Tuning the band gap of Si3Ge2Sn (P3m1) by biaxial strain in the (0001) plane

At which biaxial strain in the (0001) plane does the band gap of Si3Ge2Sn (P3m1) come to 0.809 eV, within 0.020 eV? We answer this with PBEsol0 calculations in PySCF. Prior to these calculations, the structures were relaxed with PBEsol. Calculations are available only at 0, +1.2, +2.4 and +3.6 %.

Starting at 0 %, we obtain 1.253 eV. The first run sat at the edge of the available settings and exceeded the target. The search therefore moved inward to +2.4 %, where the result was 0.996 eV. A straight line through the last two runs reaches the target at about +4.1 %. The nearest available setting, +3.6 %, gives 0.819 eV. The target of 0.809 eV is thus met within the tolerance, and the search stops here.